Which of 10 films with (100) faces that contain carbon has an electron affinity of 0.839 eV, within 0.100 eV? We calculate the electron affinity for one candidate at a time, with PBE in GPAW 26.7.0. For each candidate, earlier calculations provide the band gap. The following table collects them.

| candidate | crystal structure | film | band gap (eV) |
|---|---|---|---|
| NaLiC2(100) | Imm2 | 4.1 Å | 3.8 |
| Si3C(100) | Fmm2 | 8.5 Å | 0.4 |
| Si2CN4(100) | Aea2 | 11.1 Å | 3.7 |
| Si2GeC(100) | Pmn2_1 | 8.4 Å | 0.3 |
| Si5Ge2C(100) | I-4 | 10.5 Å | 0.4 |
| SnCO4(100) | I-4 | 7.3 Å | 2.4 |
| Si2C(100) | Imm2 | 9.7 Å | 0.5 |
| Si2PbC3(100) | Imm2 | 6.5 Å | 0.3 |
| Cs2TeC2SN2(100) | – | 8 Å, Te at the surface | 3.5 |
| Na4ZrCO6(100) | C2 | 14.0 Å | 2.9 |

Earlier results for films with (100) faces that contain carbon show a pattern. Those with a larger band gap mostly have a smaller electron affinity. We use this to choose the next candidate. The first candidate is Si2C(100). Its electron affinity comes out as 4.831 eV. This is too high. So we pick a crystal with a larger band gap: NaLiC2(100), with 3.8 eV. It gives 0.886 eV. So this is the crystal we were looking for.